## Biaxial strain in the (001) plane as a control on the mean nearest-neighbour distance of NaAu2 (cubic Laves)

Using r2SCAN in the unnamed code, the biaxial strain in the (001) plane is varied until the mean nearest-neighbour distance of NaAu2 (cubic Laves) lies within 0.002 Å of 2.895 Å. Runs are possible at -1.5, -1, -0.5 and 0 % only, so the answer has to be one of these settings.

With the setting at 0 %, the first result is 2.935 Å. The value so far is too high. Since stretching a crystal usually moves its atoms apart, the next setting is -0.5 %, which gives 2.922 Å. A straight line through the last two runs reaches the target at about -1.54 %. The nearest available setting is -1.5 %, which gives 2.895 Å. This is within the tolerance, and the search ends after three runs.